Determination of the pressure required for a given change in volume per atom of WSnO5 (I4mm)

This section determines, by calculation with PBEsol in VASP, the pressure that gives WSnO5 (I4mm) a change in volume per atom of -14.00 % to within 0.90 %. At settings other than 5, 10, 15 and 20 GPa, no runs could be done.

At 20 GPa, the first calculation yields -21.54 %.
The value from the first run is too low, and that run used the extreme setting. Accordingly, the search continues on the one remaining side with 10 GPa, which gives -8.75 %.
Drawing a straight line through the two most recent results gives an estimate of about 14.1 GPa. At the nearest available setting, 15 GPa, the value is -14.16 %.
This result is close enough to the target of -14.00 %, so the search stops here, after three runs in total.